# Matching a target elastic constant C11 across crystals that contain aluminium

Among 15 crystals that contain aluminium, we look for an elastic constant C11 of 365.2 GPa, within 10.0 GPa. One candidate at a time, PET-OMAD-S calculations in UPET 0.3.1 give the elastic constant C11.

Earlier calculations give the formation energy for every candidate, as the following table shows.

| candidate | structure | formation energy (eV/atom) |
|---|---|---|
| Al2Ga5As4P3 | R3m | -0.3823 |
| Al2CuPd | P-3m1 | -0.3112 |
| Y2ScAlN4 | R-3m | -1.6690 |
| Al2Au | antifluorite | -0.4409 |
| AlAgHg2Se4 | I-42m | -0.3827 |
| Al2InBiAs2 | P3m1 | -0.1451 |
| AlP | zinc blende | -0.5693 |
| NbAl7Rh3W | P312 | -0.3966 |
| BaLaAl4 | P6/mmm | -0.2683 |
| Al2GaAs2N | P3m1 | -0.3742 |
| Al3InAg4 | P-6m2 | -0.0349 |
| Hf4AlC3 | P6_3/mmc | -0.8816 |
| NbAl2Ru3 | P-3m1 | -0.6580 |
| AlMoN2 | R-3m | -0.9040 |
| Al4In3Sb4As3 | R3m | -0.1602 |

Earlier results for crystals that contain aluminium suggest a rule of thumb. If the formation energy is higher, the elastic constant C11 is mostly lower, and this steers the search.

The first candidate is Al2CuPd, and its elastic constant C11 comes out as 83.0 GPa. Since the value is too low, we try AlMoN2, which has a lower formation energy (-0.9040 eV/atom). It gives 578.0 GPa. From the last two points, a straight line gave about -0.6492 eV/atom for the formation energy at the target. NbAl2Ru3, with -0.6580 eV/atom, was nearest among those left and gave 369.8 GPa. That makes this crystal the one we want, and we stop here.